The task is to find the strain along [100] under uniaxial stress at which CsPbBr2Cl (P4/mmm) has a band gap of 2.08 eV, within 0.02 eV. The calculations use r2SCAN in VASP. Before these calculations, all crystal structures had been relaxed with PBE. Results can be obtained at -4.5, -3, -1.5 and 0 % only.

The first run, at -4.5 %, gives 1.74 eV. At the extreme setting of the first run, the value is too low. This leaves settings on one side only. The search moves to -1.5 %. It gives 1.98 eV. Joined by a straight line, the last two runs reach the target at about -0.2 %. So the next run is at 0 %, the nearest setting available. It gives 2.07 eV. This meets the target of 2.08 eV. The search took three runs.